For CeYCo6B4 (P6/mmm), the density depends on the biaxial strain in the (0001) plane. We look for the setting that gives 7.917 g/cm³, within 0.020 g/cm³, using r2SCAN in the unnamed code. The choice is restricted. Runs are possible at -3, -1.5, 0, +1.5 and +3 %, and not at values in between.

At +3 %, the starting point, the value comes out as 7.815 g/cm³.

Here the result is too low. Since stretching a crystal usually lowers its density, we can tell where to look rather than guess. The next run uses +1.5 %, and it yields 7.929 g/cm³. This meets the target of 7.917 g/cm³ within the tolerance. The search took two runs.